The biaxial strain in the (0001) plane that gives Ag (P6_3/mmc) a chosen product of resistivity and mean free path

The product of resistivity and mean free path of Ag (P6_3/mmc) should come to 8.260 ×10⁻¹⁶ Ω m², within 0.010 ×10⁻¹⁶ Ω m². The biaxial strain in the (0001) plane that achieves this is sought with r2SCAN in the unnamed code. At -4.5, -3, -1.5 and 0 % a run is possible, and at no other setting.

At -1.5 %, the first result is 8.397 ×10⁻¹⁶ Ω m².

The value exceeds the target. To find the direction, a second run is made at -3 %. Result: 8.368 ×10⁻¹⁶ Ω m².

That step moved toward the target, not far enough. A run at -4.5 % yields 8.266 ×10⁻¹⁶ Ω m².

Here the search ends, since the result is within the tolerance.